The aim of this part of the work was to locate the biaxial strain in the (001) plane for which the volume per atom of Li2TiO3 (C2/c) equals 8.653 Å³ within a tolerance of 0.020 Å³. The calculations were carried out with CHGNet 0.3.0 in the chgnet package. Since runs are possible only at -2.4, -1.6, -0.8 and 0 %, the answer is restricted to these values.

At -1.6 %, the initial run gives 8.741 Å³. It is known that stretching a crystal usually gives it more volume. As the current result was too high, this pointed to -2.4 % as the next setting, and the run there gave 8.639 Å³. The result is thus within the tolerance, and the search concluded after two runs in total. If one interpolates between the runs, the target of exactly 8.653 Å³ is reached near -2.290 %.